# Search for the biaxial strain in the (0001) plane that gives CdHgTeSe (R3m) a target volume per atom

The question is at which biaxial strain in the (0001) plane the volume per atom of CdHgTeSe (R3m) reaches 32.6 Å³, within 0.1 Å³. Calculations with PET-MAD-S 1.6 in UPET answer it. Only the settings 0, +1, +2 and +3 % are available for runs.

Run 1: +3 %. Result: 33.4 Å³. Status: the value is too high. Known relation: stretching a crystal usually gives it more volume. Next setting: +1 %. Result: 32.6 Å³. The target of 32.6 Å³ is met within the tolerance. The search stops here.